At what strain along [001] under uniaxial stress does Ni3Cu3Sn2 (Pm) attain a density of 9.295 g/cm³, to within 0.007 g/cm³? Calculations with MACE-MPA-0 in MACE 0.3.16 are used to answer this. Within this study, a crystal can be evaluated at -3, -2, -1 and 0 % only.

The first run, at 0 %, gives 9.237 g/cm³.
The result up to this point is too low. Given that stretching a crystal usually lowers its density, the setting −2 % is examined next. It gives 9.310 g/cm³.
Between −2 % and 0 % the target must be crossed. The next calculation is accordingly placed at −1 % and gives 9.273 g/cm³.
The adjacent settings −2 % and −1 % enclose the target of 9.295 g/cm³ between their results, and no further setting lies between them. Neither result is within the tolerance. The closest result is that of −2 %, 9.310 g/cm³, and a straight line between the two reaches the target near −1.6 %.